Which strain along [0001] under uniaxial stress gives MoP (WC type) a Fermi velocity of 6.347 ×10⁵ m/s? The tolerance is 0.010 ×10⁵ m/s. Runs with PBEsol in GPAW 26.7.0 settle this. The permitted settings are -0.8, 0, +0.8 and +1.6 %. Runs at other settings are not possible.

Starting at +0.8 % gives a value of 6.305 ×10⁵ m/s. The value is too low. One run gives no direction. The second run, at −0.8 %, yields 6.123 ×10⁵ m/s. The step led away from the target. The next run is at +1.6 %. It gives 6.350 ×10⁵ m/s. The result matches the target of 6.347 ×10⁵ m/s within the tolerance. The search stops after three runs.